**Finding the right formation energy among crystals of space group R32**

We look for a crystal with a formation energy of −2.453 eV/atom, within 0.100 eV/atom, among 11 crystals of space group R32, calculating one candidate after another with PBEsol in VASP.

The table that follows sets out the mean nearest-neighbour distance for each candidate, taken from earlier calculations.

```
candidate   mean nearest-neighbour distance (Å)
Ni3SeS                                    2.243
Lu2YAlO6                                  1.971
CrAlWN3                                   2.053
ScInO3                                    2.096
LaSc3B4O12                                1.536
Mg6P3BrCl2                                2.585
KBe2BCl2O3                                1.776
SnSb5                                     3.182
GaCu3O3                                   1.867
LiAgSb2O6                                 2.029
W3P2C                                     2.339
```

Previous results for crystals of space group R32 suggest a useful rule: where the mean nearest-neighbour distance is larger, the formation energy is mostly higher too. The search makes use of this.

For Mg6P3BrCl2, the first crystal calculated, the formation energy is −0.886 eV/atom. Since the value is above the target, a crystal with a smaller mean nearest-neighbour distance comes next. LiAgSb2O6, whose mean nearest-neighbour distance is 2.029 Å, yields −1.355 eV/atom. The last result is too high. Going to a smaller mean nearest-neighbour distance means LaSc3B4O12, with 1.536 Å, and its result is −3.135 eV/atom. A straight line through the last two results puts the target at a mean nearest-neighbour distance of about 1.725 Å. The nearest of the remaining candidates is KBe2BCl2O3, at 1.776 Å, and it gives −2.394 eV/atom. That settles it: this is the crystal that meets the target of −2.453 eV/atom.